For ZrHf2MoN4 (P3m1), the density depends on the pressure. Runs with MACE-MPA-0 in MACE 0.3.16 find the pressure that gives 10.675 g/cm³, within 0.020 g/cm³. Calculations can be done at 0, 2.5, 5, 7.5 and 10 GPa and at no other setting.

At 5 GPa, the first run gives 10.762 g/cm³. The value so far is too high. Since pressure raises the density, the next setting is 2.5 GPa. It gives 10.664 g/cm³. The target 10.675 g/cm³ is met within the tolerance. The search ends here.